## Search over shear strain between [0001] and [1-100] for a chosen mean nearest-neighbour distance of SiC (P3m1)

Goal: find the shear strain between [0001] and [1-100] that brings the mean nearest-neighbour distance of SiC (P3m1) to 1.867 Å, give or take 0.001 Å. Method: LDA, code: GPAW 26.7.0. The setup allows runs at 0, +1.12, +2.25 and +3.38 % and at nothing in between.

We start at 0 % and get 1.876 Å. Because the first run already used an extreme setting and its value was too high, the search can only move in one direction. We tried +1.12 % next, which gives 1.873 Å.

A straight line through the last two runs reaches the target at about +3.4 %. The nearest setting we can use is +3.38 %, and it gives 1.866 Å. This is close enough to the target of 1.867 Å, and the search stops after three runs.